Which biaxial strain in the (100) plane brings the volume per atom of Ba2TiRuO6 (P4/mmm) to 13.260 Å³, within 0.010 Å³, was established by successive PBE calculations with VASP. Calculations are available only at 0, +0.5, +1 and +1.5 %, so the search is confined to these settings.

The first calculation, at 0 %, gives 13.111 Å³. Because stretching a crystal usually gives it more volume, a result that is too low points to the side of the range where +1 % lies, and the run at that setting gave 13.261 Å³. This lies within the tolerance, and the search ended there.